## Which of the crystals that contain magnesium has the volume per atom we are after?

Using PET-OMat-S in UPET, we look for a crystal with a volume per atom of 19.8 Å³, within 0.9 Å³, among 14 crystals that contain magnesium. The candidates are calculated one by one. We already know the mean atomic mass of all candidates. They are listed below.

| candidate | structure | mean atomic mass (u) |
|---|---|---|
| MgMnO3 | R-3 | 25.4 |
| MgZn2Te3 | I-4m2 | 89.6 |
| Mg2Pd | P6_222 | 51.7 |
| Mg6Zn2GaN | P4/mmm | 36.0 |
| MgCdTe2 | P3m1 | 98.0 |
| MgZn3O4 | Cc | 35.6 |
| Ca3Mg | Fm-3m | 36.1 |
| MgHfHg6 | P-6m2 | 175.8 |
| SrCaMg4Sb4 | P2/m | 71.2 |
| Mg4Cd2P2I5Cl | I4/mmm | 75.3 |
| MgCd2Te2Se | P3m1 | 97.2 |
| MgTaNbO6 | P-42_1m | 43.8 |
| MgGeN2 | P3m1 | 31.2 |
| MgScGaSnN4 | Pm | 39.2 |

Earlier results for crystals that contain magnesium show that those with a higher mean atomic mass mostly have a larger volume per atom. We use this to guide the choice. Our first run is for MgGeN2, which gives 12.3 Å³. That is too low, so the next candidate should have a higher mean atomic mass: SrCaMg4Sb4, with 71.2 u. It gives 29.8 Å³. Drawing a straight line through the last two points, we expect the target at a mean atomic mass of about 48.3 u. We pick Mg2Pd, whose mean atomic mass of 51.7 u is nearest, and get 19.2 Å³. That meets the target of 19.8 Å³ within the tolerance, so this is the crystal we wanted.